**Step by step: matching a target effective electron mass among crystals of three elements**

The task is to pick, from 11 crystals of three elements, a crystal whose effective electron mass is 0.353 mₑ, give or take 0.020 mₑ. Each candidate is calculated in turn with r2SCAN, using VASP 6.6.1. The following table gives one value per candidate: its band gap, as found in earlier calculations.

```
candidate  structure  band gap (eV)
AlInO3           R-3          3.323
BaAg2S2       I4/mmm          1.370
Zr3GeO8         Amm2          3.317
Na3LiI4        P-43m          4.505
ZnGa2S4          I-4          2.941
Ca4IBr7           Cm          4.508
Sr3Te2Se       P-6m2          2.309
Ga4InP5        I-4m2          1.739
Sc2Sn2O7       Fd-3m          3.567
Na3SbO4        I-43m          2.877
Y3AlO6           R-3          5.101
```

Earlier calculations on crystals of three elements show a trend that guides our choice: crystals of this kind with a larger band gap mostly have a larger effective electron mass.

1. Our first choice is AlInO3, and the calculation gives 0.302 mₑ.
2. Too low, so next comes Na3LiI4 with a larger band gap of 4.505 eV, giving 0.362 mₑ.

We can stop here: this crystal meets the target of 0.353 mₑ.